The lattice parameter a of Ge2Pb3Se5 (R-3m) should come to 4.1918 Å, within 0.0030 Å. Calculations in CP2K with PBE show at which pressure this happens. Runs are possible only at 0, 0.5, 1, 1.5 and 2 GPa.

The first run, at 0 GPa, gives 4.2323 Å. Because pressure usually shortens the lattice parameters, a value that is too high calls for a step toward 1 GPa. That run yields 4.2045 Å. A linear estimate places the target at about 1.46 GPa. Since 1.5 GPa is the nearest available setting, the next run uses it and gives 4.1913 Å. That is within the tolerance. The search ends after three runs.